The question is which strain along [11-20] under uniaxial stress brings the transverse strain of Sc2O3 (R3m) to 0.94 %, within 0.10 %. Calculations with PBEsol in VASP answer it. Runs are possible only at -2.4, -1.2, +1.2 and +2.4 %.

First setting: +2.4 %. Result: -0.97 %. The value so far is too low. It is known that a crystal that is stretched in one direction usually shrinks across it. This points to +1.2 %. The run there gave -0.48 %.

Fitting a straight line to the last two points puts the target at about -2.3 %. The run at -2.4 %, the nearest option, gives 0.97 %. The result lies within the tolerance. No further runs are needed.

The runs are collected below. They are listed in the order they were carried out.

| strain (%) | transverse strain (%) |
|---|---|
| 2.4 | -0.97 |
| 1.2 | -0.48 |
| -2.4 | 0.97 |